Volume per atom across crystals that contain phosphorus: a targeted search

Target: a volume per atom of 19.80 Å³ ± 0.60 Å³. Candidates: 13 crystals that contain phosphorus. Method: LDA, Quantum ESPRESSO, one candidate per run.

The candidates with their known mean atomic mass are as follows.

| candidate | mean atomic mass (u) |
|---|---|
| Al2InP3 (P3m1) | 43.62 |
| BP (zinc blende) | 20.89 |
| AlP (zinc blende) | 28.98 |
| V6PN2 (P-31c) | 40.52 |
| AlIn2P3 (Imm2) | 58.26 |
| TaP (rock salt) | 105.96 |
| MnCoP (Pnma) | 48.28 |
| Al3Sb2P (I-4m2) | 59.24 |
| Ca2PI (R-3m) | 59.51 |
| Ti2Ru2AsP (P-6) | 67.30 |
| Al5P2N3 (R-3m) | 23.89 |
| BP (rock salt) | 20.89 |
| GaP (zinc blende) | 50.35 |

Earlier results for crystals that contain phosphorus show that those with a higher mean atomic mass mostly have a larger volume per atom. This guides the choice of candidates. Candidate 1: AlIn2P3. Result: 22.97 Å³. Too high. Moving to a lower mean atomic mass, the search takes MnCoP, whose mean atomic mass is 48.28 u, and obtains 10.43 Å³. Below target. Next: GaP, higher mean atomic mass (50.35 u). Result: 19.54 Å³. That identifies the crystal in question, and the search stops here.